Among 10 crystals that contain lead, we seek a volume per atom of 15.3 Å³, within 0.7 Å³. Each trial is one SevenNet-0 calculation in SevenNet.

The mean atomic mass of each candidate is already known:

```
candidate            mean atomic mass (u)
Rh3Pb2S2 (R-3m)                     112.5
BaMg2Pb2 (P4/nmm)                   120.1
TiPbSe3 (P4mm)                       98.4
ZrAl2PbO6 (I-42m)                    44.8
Zn5PbSe6 (P3m1)                      84.0
Sr2SnPbO6 (P4/mmm)                   59.7
SnPb3Te3Se (P4/mmm)                 150.3
NbSnPb2O6 (P4/mmm)                   72.2
NbFePb2O6 (P4/mmm)                   65.9
ZrSnPb2O6 (Fm-3m)                    72.0
```

Use the trend found earlier for crystals that contain lead: a higher mean atomic mass mostly means a larger volume per atom. First, BaMg2Pb2. Its volume per atom comes out as 31.3 Å³. Since the value is too high, Sr2SnPbO6 follows, its mean atomic mass being lower at 59.7 u. It yields 14.8 Å³. The search ends here: this crystal is the one sought, after two runs.